The question was which pressure gave AlGaCO (R3m) a maximum zone-centre phonon frequency without LO shift of 741 cm⁻¹, within 4 cm⁻¹. It was answered with calculations using r2SCAN in the unnamed plane-wave code. Calculations could be carried out only at 0, 5, 10 and 20 GPa.

The first run, at 10 GPa, gave 764 cm⁻¹. Being too high, the first result alone did not indicate which way to move. A second run at 5 GPa gave 741 cm⁻¹. The tolerance was met at this point, and the search ended.